## Screening crystals of space group Amm2 for a chosen value of Debye temperature

Which of the 13 crystals of space group Amm2 has a Debye temperature of 405.8 K, within 7.0 K? We calculate the Debye temperature of one candidate after another with EAM in LAMMPS 22 Jul 2025.

Each candidate has already had its volume per atom calculated, and these earlier results are summarised below.

| candidate | volume per atom (Å³) |
|---|---|
| Co9Cu | 11.192 |
| Fe6CoNi | 11.604 |
| CuAg6Pt7 | 15.411 |
| Fe6Co2NiPt3 | 11.946 |
| CoCu | 11.469 |
| Cu3AgPt2 | 13.282 |
| Fe6CoPt | 11.496 |
| CoNi2Pd3 | 13.229 |
| Fe2NiCu4Pt | 11.713 |
| Fe6CoPd | 11.937 |
| CoNi3Pd2 | 12.428 |
| Fe3CoNiPt | 11.610 |
| Fe3NiPdPt | 12.396 |

Earlier results for crystals of space group Amm2 show that those with a larger volume per atom mostly have a lower Debye temperature, and we use this to guide the choice of the next candidate.

The search starts with Fe2NiCu4Pt, for which the result is 310.0 K. That is too low, so the next candidate should have a smaller volume per atom: Co9Cu, with 11.192 Å³, which gives 408.9 K. This is the crystal we were looking for, so the search ends here after two runs.